Target mean nearest-neighbour distance of CdO (zinc blende): determination of the required share of Cd replaced by Mg

For CdO (zinc blende), the share of Cd replaced by Mg giving a mean nearest-neighbour distance of 2.196 Å within 0.010 Å is located with PBEsol calculations in VASP 6.6.1. Runs are restricted to 0, 25, 50, 75 and 100 %, and no other settings can be used.

Starting at 100 %, the result is 1.980 Å. With the end of the range already tried and found too low, the remaining settings all lay on one side. Of these, 75 % was chosen next. It gave 2.011 Å. Since the target has not yet been reached in this direction, 50 % is taken next, with the result 2.038 Å. Not far enough yet. The next run is made further on, at 25 %, and gives 2.063 Å. The direction was right, but the change was too small. At 0 %, further on, 2.197 Å is obtained. This is within the tolerance, and the search ends.